Using biaxial strain in the (001) plane to adjust the density of Al2NiRu (P4/mmm)

The goal is a density of 6.887 g/cm³ for Al2NiRu (P4/mmm), with a tolerance of 0.010 g/cm³. We vary the biaxial strain in the (001) plane and calculate each case with PBEsol in SIESTA. The available settings are limited to -1.6, -0.8, 0, +0.8 and +1.6 %. Other settings cannot be computed.

Our first run is at -0.8 %. It yields 7.101 g/cm³. Here the result is too high. Since stretching a crystal usually lowers its density, we can tell where to look rather than guess. The next run uses 0 %, and it yields 7.030 g/cm³. From the last two points, a straight line predicts the target at roughly +1.61 %. At +1.6 %, the nearest available setting, we get 6.892 g/cm³. We are now within the tolerance, and the search is complete.

The runs described so far are gathered below. Each row is one run, listed in the order in which it was made.

| strain (%) | density (g/cm³) |
|---|---|
| -0.8 | 7.101 |
| 0 | 7.030 |
| 1.6 | 6.892 |